Adjusting biaxial strain in the (0001) plane to obtain a given mean nearest-neighbour distance for Mg2ZnO3 (P3m1)

The aim is to find, by calculation with rigid-ion Morse in LAMMPS 22 Jul 2025, the biaxial strain in the (0001) plane for which the mean nearest-neighbour distance of Mg2ZnO3 (P3m1) equals 1.9715 Å within 0.0007 Å. Calculations are available at -1.6, -0.8, 0, +0.8 and +1.6 % and at no other settings.

We begin at 0 %, where the calculation yields 1.9754 Å.

It is known that stretching a crystal usually moves its atoms apart. Given a value that is too high, the search turns to −0.8 %, where the result is 1.9714 Å.

Since this falls within the tolerance, the search is complete.